Which pressure brings the effective electron mass of MoTeSe (P6_3mc) to a set value

At which pressure does MoTeSe (P6_3mc) have an effective electron mass of 0.52 mₑ, within 0.01 mₑ? To find out, we run MS2 calculations in VASP 6.6.1 at several settings. The geometries were taken from an earlier relaxation with rev-vdW-DF2, a method different from the one used here. Calculations are available only at 0, 2, 4 and 8 GPa, so the answer has to be chosen from among these settings.

The search opens with a run at 4 GPa, which gives 0.45 mₑ. The result falls short of the target, and one run cannot tell us which way to go. A second run at 0 GPa gives 0.52 mₑ. Since this lies within the tolerance of the target value, we stop here, having made two runs in total.